Screening crystals of space group R32 by c-axis phonon-limited resistivity at 300 K

Calculations with r2SCAN in the unnamed plane-wave code search 9 crystals of space group R32 for a c-axis phonon-limited resistivity at 300 K of 12.7 μΩ cm, within 0.5 μΩ cm, one candidate at a time.

For each candidate, earlier calculations already provide the Drude plasma energy. The following table summarises these values.

```
candidate	Drude plasma energy (eV)
InCu5	8.0
VMo2N3	6.0
TaAl5	4.0
InPd5	4.8
VW2N3	6.3
Al5Mo	4.2
InAg5	7.2
Al5W	4.4
InAu5	7.6
```

Earlier results for crystals of space group R32 show that those with a higher Drude plasma energy mostly have a lower c-axis phonon-limited resistivity at 300 K, and this guides the choice of the next candidate. The search starts with Al5Mo, whose c-axis phonon-limited resistivity at 300 K comes out at 18.0 μΩ cm. That is too high, so the next candidate has a higher Drude plasma energy: VMo2N3, at 6.0 eV. It gives 12.9 μΩ cm. This crystal is the one the search looks for, so the search ends.